This entry records the search for the share of Te replaced by Bi at which the lattice parameter c of BeTe (wurtzite) reaches 6.6055 Å, within 0.0100 Å. Each run is a PBEsol calculation performed in VASP 6.6.1. Calculations are available only at the following settings: 0, 5.56, 12.5 and 25 %.

The first run, at 5.56 %, gives 6.5639 Å. As the result falls short of the target and the direction of change is not yet known, a further run follows at 25 %, giving 6.7408 Å. The straight line defined by the last two runs meets the target at approximately 10.1 %. The next run is therefore made at 12.5 %, the nearest available setting, giving 6.6125 Å. This lies within the tolerance around the target of 6.6055 Å, and the search ends after three runs.